**On the biaxial strain in the (110) plane required for a specified mean nearest-neighbour distance in HfN (rock salt)**

For HfN (rock salt), the biaxial strain in the (110) plane is to be found at which the mean nearest-neighbour distance equals 2.256 Å within 0.002 Å. To this end, a series of calculations is performed in the unnamed plane-wave code with PBEsol. Runs were possible at -1.2, 0, +1.2 and +2.4 % only, and the discussion below is confined to these settings.

The search begins at 0 %, where the result is 2.251 Å. At +2.4 %, the calculation gives 2.259 Å. This setting was selected because the preceding value was too low and because stretching a crystal usually moves its atoms apart. Linear estimation from the two latest runs suggests a setting of about +1.5 %. The nearest available choice, +1.2 %, is calculated next and yields 2.255 Å. As this value is within the tolerance of the target, the search is concluded, having required three runs in total.